Calculations with r2SCAN+D4, done in VASP 6.6.1, are used to find the strain along [1-100] under uniaxial stress at which the density of Bi2Te3 (R-3m) comes to 7.586 g/cm³, within a tolerance of 0.006 g/cm³. For reference, the available settings are -3.6, -2.4, -1.2 and 0 %, and no others.

The search starts at −2.4 %, with a result of 7.598 g/cm³.

A value that is too high calls for a change of setting, and stretching a crystal usually lowers its density. The next choice is −1.2 %, with a result of 7.568 g/cm³.

No setting meets the target of 7.586 g/cm³. The neighbouring settings −2.4 % and −1.2 % give results on either side of it, and both fall outside the tolerance. Of these, −2.4 % comes closest at 7.598 g/cm³. Interpolating linearly, the target would be reached at about −1.9 %.